We are looking among 13 films with (010) faces for one with an ionisation energy of 5.17 eV, to within 0.07 eV. Each candidate is calculated separately with r2SCAN in the unnamed plane-wave code. We did not relax the structures again here. They come from an earlier relaxation with PBE.

The following table collects the band gap of the candidates from earlier calculations.

\begin{tabular}{lrrr}
\hline
candidate & crystal structure & film & band gap (eV) \\
\hline
ScAlGaN3(010) & C2/c & 4.6 Å & 1.08 \\
MgCd3O4(010) & Cm & 5.3 Å & 1.55 \\
K6Au6Ge3Te4Se8(010) & – & 10 Å, Te at the surface & 1.56 \\
MgZn2O3(010) & – & 15 Å, Zn at the surface & 2.02 \\
TiVO4(010) & Pmn2\_1 & 3.7 Å & 0.41 \\
In5As2P3(010) & Cm & 8.6 Å & 1.34 \\
YTaPb2O6(010) & Amm2 & 12.4 Å & 2.88 \\
Na3ScCl6(010) & P2\_1/c & 14.4 Å & 3.79 \\
GaIn2Sb2As(010) & Cm & 4.5 Å & 1.41 \\
Si3Ge3Sn2C2(010) & Cm & 3.8 Å & 0.95 \\
Ge2BiSbTe5(010) & Cm & 12.3 Å & 0.66 \\
Ta2O5(010) & Pmmn & 13.1 Å & 1.55 \\
SiGe(010) & Amm2 & 13.9 Å, H-capped & 1.08 \\
\hline
\end{tabular}

Among films with (010) faces, a larger band gap mostly goes with a higher ionisation energy, according to earlier results. This tells us where to look first.

For K6Au6Ge3Te4Se8(010), the first candidate, the ionisation energy is 5.25 eV.

Above target, so we go to GaIn2Sb2As(010), whose band gap is smaller at 1.41 eV. Result: 5.15 eV.

This is close enough to the target of 5.17 eV, and the search ends with this crystal after two runs.